Here we look for a share of P replaced by As that brings the mean nearest-neighbour distance of LiZnP (half-Heusler) to 2.5544 Å. The tolerance is 0.0050 Å. The runs use RPBE in GPAW 26.7.0. The calculations can be done at 0, 25, 50, 75 and 100 %. No other settings are available.

The first run, at 25 %, gives 2.5372 Å. Too low. We do not yet know which way the setting should move. A second run at 0 % gives 2.5208 Å. The linear estimate from the last two runs is about 51 %. The nearest setting is 50 %. There we get 2.5534 Å. That falls within the tolerance. We are done after three runs.

All the runs above are gathered in the next table. The order is the order in which they were run.

\begin{tabular}{lr}
\hline
share replaced (\%) & mean nearest-neighbour distance (Å) \\
\hline
25 & 2.5372 \\
0 & 2.5208 \\
50 & 2.5534 \\
\hline
\end{tabular}